Which of 10 crystals that contain barium has a band gap of 1.9 eV, within 0.1 eV? Candidates are calculated one after another with PBEsol, run in VASP 6.6.1.

Values of formation energy from earlier calculations are given for each candidate in the table below.

```
candidate,formation energy (eV/atom)
Ba2AgSbO6 (I4/m),-1.835
BaSrZrHfO6 (P4/nmm),-3.431
Ba2Zr2Ti3O12 (R-3),-3.233
Ba3SrRu2O9 (P-3m1),-2.152
BaTi2PbO6 (I4mm),-2.817
BaHfZn2 (P4/mmm),-0.064
Ba3Ti2SnO9 (Amm2),-2.954
BaSrMn2O6 (Fm-3m),-2.309
BaSrTaAlO6 (F-43m),-3.175
BaSrZrTiO6 (F-43m),-3.311
```

Previous results for crystals that contain barium indicate that a higher formation energy mostly comes with a smaller band gap. Candidates were chosen with this in mind.

A first calculation, for Ba2Zr2Ti3O12, gives 2.9 eV. Too high. Next comes BaSrMn2O6, whose formation energy is higher (−2.309 eV/atom). Result: 0.0 eV. A straight line through the last two points meets the target at a formation energy of about −2.914 eV/atom. Ba3Ti2SnO9 is taken as nearest, at −2.954 eV/atom, and gives 2.3 eV. A linear estimate from the last two results places the target near a formation energy of −2.842 eV/atom. The closest remaining candidate, BaTi2PbO6 at −2.817 eV/atom, gives 1.9 eV. The target is met by BaTi2PbO6, at 1.9 eV. The search ends after four runs.